Search over the biaxial strain in the (001) plane for a target mean nearest-neighbour distance of Ga5InP6 (Cm)

I wanted to know at which biaxial strain in the (001) plane the mean nearest-neighbour distance of Ga5InP6 (Cm) would come to 2.4603 Å, within 0.0020 Å. This was worked out with GFN1-xTB calculations in tblite. We were able to run the calculations at -1.5, 0, +1.5 and +3 % and at no other settings.

The search began at 0 %, with a result of 2.4374 Å.

At this point the value was too low. From physics, stretching a crystal usually moves its atoms apart. Following this, +3 % was run next and gave 2.4611 Å. This met the target of 2.4603 Å within the tolerance, so the search was complete.